## Search over biaxial strain in the (0001) plane for a set density in Si6SnC7 (R3m)

This entry looks for the biaxial strain in the (0001) plane at which Si6SnC7 (R3m) has a density of 4.04 g/cm³, within 0.01 g/cm³. The runs use r2SCAN in VASP 6.6.1. The settings that can be computed are -2, -1, 0, +1 and +2 %.

The search starts at 0 %. The result there is 3.97 g/cm³.

So far the result is too low. Since stretching a crystal usually lowers its density, the search moves to -1 %. The value there is 4.04 g/cm³.

That is within the allowed distance from 4.04 g/cm³. The search is complete.